### Searching crystals that contain cadmium for a chosen Debye temperature

This search goes through 11 crystals that contain cadmium to find one whose Debye temperature is 312.93 K, within 10.00 K. Candidates are run one at a time with MACE-MPA-0 in MACE 0.3.16. Earlier calculations have already provided the mean nearest-neighbour distance of these candidates. They are listed here.

| candidate | structure | mean nearest-neighbour distance (Å) |
|---|---|---|
| Mg4CdPdAs4 | Pm | 2.66 |
| CsCdCl3 | cubic perovskite | 2.89 |
| Sc2AlGaCd2O8 | Pm | 2.01 |
| MnZnCd2Te4 | Cm | 2.77 |
| Zn2CdO3 | P3m1 | 2.04 |
| CdS | rock salt | 2.75 |
| CdTe | NiAs type | 3.07 |
| In2Cd2O5 | P6_3/mmc | 2.19 |
| Cd2SeSO8 | Amm2 | 1.70 |
| MgCd2SeS2 | P3m1 | 2.55 |
| ZnCdSn2O6 | Cm | 2.05 |

The search is guided by a trend seen in earlier results for crystals that contain cadmium. Those with a larger mean nearest-neighbour distance mostly have a lower Debye temperature.

For the first candidate, CsCdCl3, the calculation gives 198.49 K. Too low, so we choose a smaller mean nearest-neighbour distance. The next candidate is In2Cd2O5 (2.19 Å), which gives 270.85 K. Fitting a straight line to the last two results places the target at a mean nearest-neighbour distance of about 1.78 Å. Cd2SeSO8, at 1.70 Å, is the closest of those left, and its result is 308.26 K. Since this matches 312.93 K within the tolerance, the search ends with this crystal.